The goal is to find the shear strain between [110] and [001] at which the band gap of SnO2 (Fd-3m) comes to 2.435 eV, give or take 0.008 eV. The tool for this is r2SCAN, run in VASP. The calculations could be run only at 0, +1.5, +3 and +4.5 %.

A first run at 0 % returns 2.583 eV.
Starting at one end of the range gave a value above the target. The search can now only go in one direction. It continues with +3 %. The result there is 2.487 eV.
By a linear estimate, the target lies near +4.6 %. The next run uses the closest setting, +4.5 %. It returns 2.430 eV.
That counts as a match for 2.435 eV. The search stops after three runs.

All of the calculations described so far appear below. They are listed in the order they were run.

| strain (%) | band gap (eV) |
|---|---|
| 0 | 2.583 |
| 3 | 2.487 |
| 4.5 | 2.430 |